# Searching crystals of space group Cmm2 that contain tin for a wanted effective hole mass

Calculations with r2SCAN in VASP 6.6.1, one candidate at a time, should find which of 10 crystals of space group Cmm2 that contain tin has an effective hole mass of 0.75 mₑ within 0.04 mₑ.

The following table collects the band gap of the candidates, as earlier calculations give it.

| candidate | band gap (eV) |
|---|---|
| Si5GeSn2 | 0.4 |
| Si2GeSnO8 | 3.3 |
| TiGeSn2O8 | 2.4 |
| HfGeSn2O8 | 2.6 |
| Zn2CdSnTe2Se2 | 0.6 |
| HfSiGeSnO8 | 2.9 |
| Hf2SiSnO8 | 3.7 |
| Ti4PdPt3Si2Sn2 | 0.9 |
| ZrGeSn2O8 | 2.6 |
| SiGeSn2O8 | 2.3 |

The choice follows a trend from earlier results for crystals of space group Cmm2 that contain tin: those with a larger band gap mostly have a larger effective hole mass.

1. A first calculation for HfSiGeSnO8 yields 1.55 mₑ.
2. This is too high, so the next candidate has a smaller band gap: Ti4PdPt3Si2Sn2, with 0.9 eV. It gives 0.75 mₑ.

This crystal is therefore the one the search looks for.